## Biaxial strain in the (0001) plane as a means of setting the mean nearest-neighbour distance of LaAgNCl (R3m)

Using CP2K 2026.2 at the LDA level, we search for the biaxial strain in the (0001) plane at which the mean nearest-neighbour distance of LaAgNCl (R3m) equals 2.5737 Å within 0.0020 Å. The set of settings at which runs were possible comprises 0, +1, +2 and +3 % and no others.

The search starts at 0 % and returns 2.5624 Å. The current value is too low. As stretching a crystal usually moves its atoms apart, the appropriate next setting is +1 %, for which the calculation returned 2.5727 Å. This value lies within the tolerance, and the search therefore ends after two runs.